The task is to find, among 11 crystals that contain cadmium, one with a transverse speed of sound of 2.11 km/s (within 0.03 km/s). Candidates are calculated one by one using PET-OMat-S+D3(BJ) in UPET. The candidates and their known mean atomic mass are as follows.

| candidate | structure | mean atomic mass (u) |
|---|---|---|
| Cd2SeS | I-42d | 84 |
| Cd4TeSeS2 | Cm | 90 |
| Al3GaCd2Se8 | C2 | 72 |
| Cd5HgTe3Se3 | Cm | 115 |
| CdCu2SiTe4 | Ama2 | 97 |
| Zn3CdO4 | P-4m2 | 47 |
| Ga2CdSiAs4 | I-42m | 72 |
| Cd6Te2SeS3 | P31m | 92 |
| Cd3HgTe2SeS | Cm | 113 |
| Cd6TeS5 | P31m | 80 |
| Cd4HgSe5 | Imm2 | 105 |

We can use a trend seen before in crystals that contain cadmium: a higher mean atomic mass mostly comes with a lower transverse speed of sound. It points to the next candidate.

1. The first candidate is Cd6Te2SeS3. Its transverse speed of sound comes out at 1.49 km/s.
2. The value falls short, so we pick Zn3CdO4, with a lower mean atomic mass of 47 u. Its result is 2.25 km/s.
3. The last result sits above the target. Next comes Al3GaCd2Se8, with its higher mean atomic mass of 72 u, and it gives 2.09 km/s.

This crystal meets the target, and we stop.